Which of 10 crystals of space group Cmcm has a maximum zone-centre phonon frequency without LO shift of 960.35 cm⁻¹, within 30.00 cm⁻¹? The maximum zone-centre phonon frequency without LO shift was calculated for one candidate at a time with r2SCAN in the unnamed plane-wave code. The table below gives, for each candidate, the mean nearest-neighbour distance obtained in earlier calculations.

| candidate | mean nearest-neighbour distance (Å) |
|---|---|
| NbB | 2.15 |
| MoSi2 | 2.58 |
| BaMgSO | 2.32 |
| VB | 2.01 |
| CaSeO4 | 1.76 |
| CoSO4 | 1.57 |
| Zr3N2O3 | 2.11 |
| BaSe3 | 2.60 |
| CaSi | 2.76 |
| MnSO4 | 1.58 |

Earlier results for crystals of space group Cmcm show that those with a larger mean nearest-neighbour distance mostly have a lower maximum zone-centre phonon frequency without LO shift. This tendency guides the choice of the next candidate. The search begins with CaSi, which gives 379.59 cm⁻¹. To raise the result, a candidate with a smaller mean nearest-neighbour distance is needed. VB, at 2.01 Å, gives 791.29 cm⁻¹. The last two results define a straight line. It reaches the target at a mean nearest-neighbour distance of about 1.70 Å. Among those left, CaSeO4 is closest, at 1.76 Å, and gives 906.74 cm⁻¹. Linear estimate from the last two results: a mean nearest-neighbour distance of about 1.64 Å. The closest remaining candidate is MnSO4, at 1.58 Å. It gives 1232.88 cm⁻¹. No untried candidate has a mean nearest-neighbour distance in the range from 1.58 Å to 1.76 Å, which is where the results so far and the guiding rule place the wanted crystal. The search therefore stops here. The nearest value obtained was 906.74 cm⁻¹, for CaSeO4.